We seek a crystal among 9 crystals that contain tungsten with a density of 9.043 g/cm³, within 0.200 g/cm³. The density is computed for one candidate at a time. The calculations use PBEsol in VASP 6.6.1.

For every candidate, the mean atomic mass is already known. It is listed below.

```
candidate	structure	mean atomic mass (u)
WSe2	fluorite	114
WB2	P6/mmm	68
WSb	NiAs type	153
WGe	rock salt	128
WBi	rock salt	196
MgW	Pmma	104
WS2	Pnnm	83
RuW	WC type	142
WSeS	C2/m	98
```

We limit the rule to crystals that contain tungsten. For these, earlier results show that a higher mean atomic mass mostly means a higher density. The next candidate is chosen accordingly.

1. The search begins with WS2. It gives 8.394 g/cm³.
2. The value falls short of the target. We pick a higher mean atomic mass. WSeS has 98 u and yields 8.496 g/cm³.
3. Too low. The next candidate needs a higher mean atomic mass. We take MgW, at 104 u. The result is 9.949 g/cm³.

Conclusion: the search finds no crystal. The target is 9.043 g/cm³. By the results and the search rule, this requires a mean atomic mass between 98 u and 104 u. No untried candidate has a mean atomic mass in that range. WSeS came closest, with 8.496 g/cm³.